## How I picked one of the crystals of space group P-4m2 for its minimum direct gap

I searched 11 crystals of space group P-4m2 for a minimum direct gap of 1.243 eV, with a tolerance of 0.200 eV, calculating one candidate at a time with PBE0 in VASP 6.6.1. For the structures I used PBE relaxations done in advance, with a different method from the one used here. The mean atomic mass is already known for every candidate, as listed below.

| candidate | mean atomic mass (u) |
|---|---|
| GaInP2 | 61.62 |
| ZrHf3O8 | 62.89 |
| Rb3K3Ag2O2 | 62.14 |
| Si7Ge | 33.65 |
| Ga2AsP | 61.34 |
| Hg2TeS | 140.21 |
| Ba3Sr3Sn2S2 | 97.64 |
| Hf3SnO8 | 65.18 |
| ZrTiO4 | 33.85 |
| SiGe2Sn | 73.01 |
| HgCdTe2 | 142.05 |

In earlier results for crystals of space group P-4m2, the ones with a higher mean atomic mass mostly had a smaller minimum direct gap, which is what I used here. I started with Ba3Sr3Sn2S2, which gives 0.857 eV. To bring the value up, SiGe2Sn is chosen for its lower mean atomic mass (73.01 u). Result: 1.098 eV. So this is the crystal I was looking for.